# Tuning the density of states near the Fermi level of PtIr7 (Fmm2) by strain along [001] under uniaxial stress

The task is to locate the strain along [001] under uniaxial stress for which the density of states near the Fermi level of PtIr7 (Fmm2) equals 1.187 states/eV per atom, with a tolerance of 0.007 states/eV per atom. All runs use r2SCAN in VASP. Because the runs were restricted to -3, -1.5, 0, +1.5 and +3 %, intermediate settings are not considered here.

The search begins at 0 %, where the result is 1.240 states/eV per atom.

With the result above the target and no direction yet known, a second run at +1.5 % is needed. It gives 1.278 states/eV per atom.

According to a linear estimate from the last two runs, the target lies at about −2.1 %. A run at the nearest available setting, −1.5 %, gives 1.209 states/eV per atom.

A linear estimate based on the last two results gives about −2.5 %. At −3 %, the nearest available setting, the value is 1.190 states/eV per atom.

With 1.190 states/eV per atom at −3 %, the target of 1.187 states/eV per atom is met, and four runs were needed.